Using WC in GPAW, we look for the thickness of a film with (0001) faces that brings the minimum direct gap of AlGaO3 (R-3) to 3.515 eV, within 0.009 eV. The starting point is a set of structures relaxed with PBE, a different method from the one behind these results. What we have to work with is a fixed set of settings, namely 4.5, 8.9, 13.4 and 17.9 Å.

Beginning at 17.9 Å, the result is 3.533 eV. The first run lay at the limit of the available settings, and its value is too high. Of the settings left, 13.4 Å is taken next. The result is 3.510 eV. This lands close enough to 3.515 eV, so we are done after two runs.